**Worked exercise: searching crystals of 5 elements for a given formation energy**

We are given 9 crystals of 5 elements. We look for one whose formation energy equals −2.561 eV/atom to within 0.100 eV/atom. Each candidate is calculated separately with PBEsol in VASP 6.6.1. We already know the mean nearest-neighbour distance for every candidate from earlier calculations. They are collected in the following table.

```
candidate             mean nearest-neighbour distance (Å)
Al3Ga3Sb2As3P (P31m)                               2.4469
Mg5HgTeSe4S (Cm)                                   2.5602
Ca3Li3SbAsP (P-6)                                  2.8271
ScAlGaInO6 (R3)                                    1.9652
AlGaIn4Sb4As2 (Cm)                                 2.6130
Li4H8BrCl3O4 (Pm)                                  1.4317
AlNi2Cu3AgSn (Pmm2)                                2.6127
BaSrScSbO6 (R3)                                    2.1418
CaZrRuPbO6 (F-43m)                                 2.1358
```

We can use a trend found in earlier results for crystals of 5 elements. In these crystals, the formation energy is mostly higher where the mean nearest-neighbour distance is larger. That guides our choice. We start with CaZrRuPbO6. The calculation gives −2.183 eV/atom. The last result lies above the target. We pick ScAlGaInO6, since its mean nearest-neighbour distance of 1.9652 Å is smaller. Its result is −2.540 eV/atom. The value matches the target within the tolerance. This crystal is the one sought, found after two runs.